This search aimed to find, among 9 crystals that contain magnesium, one whose band gap came within 0.100 eV of 6.329 eV. Each candidate was calculated in turn with vdW-DF-cx using SIESTA 5.4.2. The search made use of the mean atomic mass, known for every candidate, as listed in the following table.

| candidate | structure | mean atomic mass (u) |
|---|---|---|
| Mg2Zn3O5 | I-4m2 | 32.5 |
| MgGeAs2 | Pna2_1 | 61.7 |
| MgIn3 | Cu3Au type | 92.2 |
| Mg2Cd3Hg3Se8 | P222 | 101.2 |
| Ca2MgSe3 | Cc | 56.9 |
| CaMgF4 | P4/mmm | 23.4 |
| Mg5Zn2O7 | Immm | 26.0 |
| MgCdSe2 | R3m | 73.7 |
| MgSc | CsCl type | 34.6 |

Earlier results for crystals that contain magnesium showed that those with a higher mean atomic mass mostly had a smaller band gap, and this guided the choice of candidates. Starting with Mg2Cd3Hg3Se8, the band gap was found to be 0.513 eV. As the result lay below the target, Mg5Zn2O7 was taken next for its lower mean atomic mass of 26.0 u, and it gave 2.564 eV. The result was too low. A candidate with a lower mean atomic mass was therefore chosen, CaMgF4 at 23.4 u, and it gave 6.322 eV. With this result the crystal being looked for had been found, after three runs.